## A screen of crystals of 5 elements for a given band gap

This record asks which of 11 crystals of 5 elements has a band gap of 1.40 eV, to within 0.10 eV. The band gap is calculated for one candidate at a time with PBEsol in GPAW 26.7.0. Before these calculations, all geometries had been optimised using PBE.

The candidates and their previously known mean atomic mass are listed here.

```
candidate             mean atomic mass (u)
BaNaZrBiO6 (F-43m)                    55.7
Ni4SbAsP2S4 (P1)                      51.8
Cs2LiSbI4Br2 (Pm)                    106.2
ZrHfTiSiO8 (I-4m2)                    39.5
LuNbSiGeO8 (I-4m2)                    41.4
Al3GaIn2P2N4 (P1)                     41.5
ZnCd2TeSeS (Pmm2)                     88.1
Ta2Nb2TeC2S (Pmm2)                    91.4
K2Na2Pb2P3N (Fmm2)                    64.6
Mg2CdHgTe3S (Pmm2)                    97.1
Hf2TiSnPb4O12 (Imm2)                  77.2
```

The choice was guided by earlier results for crystals of 5 elements: where the mean atomic mass is higher, the band gap is mostly smaller.

First candidate: Ni4SbAsP2S4, 0.00 eV. As the result falls short of the target, the next candidate has a lower mean atomic mass. ZrHfTiSiO8 (39.5 u) yields 3.64 eV. On a linear estimate the target corresponds to a mean atomic mass of about 47.1 u. Among those left, Al3GaIn2P2N4 lies closest with 41.5 u. Its result is 1.33 eV. This crystal meets the target within the tolerance, and the search finished after three runs.